Target lattice parameter c of AlBN2 (P-6m2): determination of the pressure

Target: a lattice parameter c of 6.3503 Å for AlBN2 (P-6m2), within 0.0400 Å, set by pressure. Runs use PET-MAD-S 1.6+D3(BJ) in UPET. The accessible settings are limited to 0, 1.5, 3 and 4.5 GPa.

At 0 GPa, the first result is 7.2012 Å.

With the value too high and given that pressure usually shortens the lattice parameters, the next run uses 1.5 GPa. It gives 6.8100 Å.

By a straight line through the last two results, the target lies at about 3.3 GPa. Run at the nearest setting, 3 GPa: 6.5808 Å.

The last two runs, joined by a straight line, reach the target at about 4.5 GPa. The run at 4.5 GPa, the nearest setting, yields 6.3704 Å.

The result is within the tolerance, so the search stops here, after four runs.